## The pressure of ScAl3 (Cu3Au type) as we varied the isotropic strain

We wanted to find the isotropic strain at which ScAl3 (Cu3Au type) had a pressure of -4.1 GPa, give or take 0.2 GPa. For that we ran PBE in the unnamed code. Only the settings +0.6, +1.2, +1.8, +2.4 and +3 % are admissible for the calculations.

Our first try was at +3 %, which came out at -6.3 GPa.

Since compressing the lattice raises the pressure, and our value was too low, we went to +2.4 % next. It came out at -5.3 GPa.

A straight line through the last two runs reached the target at about +1.68 %. The nearest setting available was +1.8 %, and it gave -4.1 GPa.

That was within the tolerance, so we stopped there.

The runs we described are gathered here in the order in which we carried them out.

| strain (%) | pressure (GPa) |
|---|---|
| 3 | -6.3 |
| 2.4 | -5.3 |
| 1.8 | -4.1 |